Searching among crystals that contain zinc for a given maximum zone-centre phonon frequency without LO shift

The task is to find, among 13 crystals that contain zinc, a crystal whose maximum zone-centre phonon frequency without LO shift is 212 cm⁻¹ within 9 cm⁻¹. Each candidate is calculated in turn with PET-MAD-S 1.6, using UPET. The known mean atomic masses of the candidates are these.

```json
[
  {"candidate": "Zn2Cd2HgS5", "structure": "R3m", "mean atomic mass (u)": 71.65},
  {"candidate": "ZnRuP2", "structure": "R3m", "mean atomic mass (u)": 57.10},
  {"candidate": "Zn2PbP2", "structure": "P-4m2", "mean atomic mass (u)": 79.98},
  {"candidate": "Zn5HgTe3S3", "structure": "P3m1", "mean atomic mass (u)": 83.87},
  {"candidate": "MgZnO2", "structure": "Pmn2_1", "mean atomic mass (u)": 30.42},
  {"candidate": "MgZn2CdS4", "structure": "Pm", "mean atomic mass (u)": 49.46},
  {"candidate": "ZnHg4Se5", "structure": "R3m", "mean atomic mass (u)": 126.26},
  {"candidate": "Zn8Se3S5", "structure": "P3m1", "mean atomic mass (u)": 57.52},
  {"candidate": "Zn6CdTe4Se3", "structure": "R3m", "mean atomic mass (u)": 89.43},
  {"candidate": "Mg2Zn3PbTe6", "structure": "P3m1", "mean atomic mass (u)": 101.46},
  {"candidate": "ZnHgP", "structure": "half-Heusler", "mean atomic mass (u)": 98.98},
  {"candidate": "Mg3Zn3Se2S4", "structure": "P3m1", "mean atomic mass (u)": 46.27},
  {"candidate": "KZn2Ga", "structure": "F-43m", "mean atomic mass (u)": 59.90}
]
```

In earlier results for crystals that contain zinc, those with a higher mean atomic mass have mostly had a lower maximum zone-centre phonon frequency without LO shift, so we choose candidates with this in mind.

Take Zn6CdTe4Se3 first. Its calculated maximum zone-centre phonon frequency without LO shift is 229 cm⁻¹. The result is above the target. The next candidate should have a higher mean atomic mass, and Mg2Zn3PbTe6, at 101.46 u, gives 281 cm⁻¹. The result for Mg2Zn3PbTe6 moved away from the target, against the rule of thumb, so the mean atomic mass is not all that counts. The search goes on. Since the value is too high, we choose ZnHg4Se5, with a higher mean atomic mass of 126.26 u, and obtain 216 cm⁻¹. With this result we have found the crystal sought, and the search ends.